We're looking among 14 crystals that contain palladium for one with a transverse speed of sound of 3.26 km/s, to within 0.05 km/s. We work through them one by one, using MACE-MPA-0 in MACE. What we do know up front is the mean atomic mass of every candidate:

```
candidate    structure  mean atomic mass (u)
Ni7PdSi8            Cm                    46
NiPd2PtSi4          Pm                    72
MnFePdPt          Cmmm                   103
SrPd4Pt           Cmmm                   118
FeNi4Pd2Pt        P4mm                    87
Fe2CoNi4Pd        C2/m                    64
Co2PdPt         P2_1/m                   105
Co4Pd             C2/m                    68
K2PdF4          I4/mmm                    37
SrPd2AsP          I4mm                    81
FeNiCuPd          Pmm2                    71
FePd4             R-3m                    96
Fe3Co2Pd7        P-4m2                    86
CoNi5Pd2Si8         Pm                    49
```

Here's a helpful pattern: among crystals that contain palladium, the mean atomic mass and the transverse speed of sound tend to move in opposite directions. A higher mean atomic mass mostly means a lower transverse speed of sound.

1. First up is Ni7PdSi8: 3.37 km/s.
2. The value being too high, the search turns to CoNi5Pd2Si8, which has a higher mean atomic mass (49 u). Its calculated value is 3.28 km/s.

So this is the crystal we were looking for.